The strain along [001] under uniaxial stress at which the band gap of Si11GeN16 (P1) reaches 4.158 eV, within 0.010 eV, is determined from PBEsol calculations performed with VASP. Calculations were restricted to -2, -1, 0, +1 and +2 %.

The first run, at 0 %, gives 4.297 eV.

The result is too high. Since a single run does not indicate which direction to take, a further calculation at -2 % is made, yielding 4.401 eV.

A linear estimate from the last two runs places the target near +2.7 %, so the closest available setting, +2 %, is used next and yields 4.159 eV.

With this value, the target of 4.158 eV is reached within the tolerance after three runs, and the search was stopped.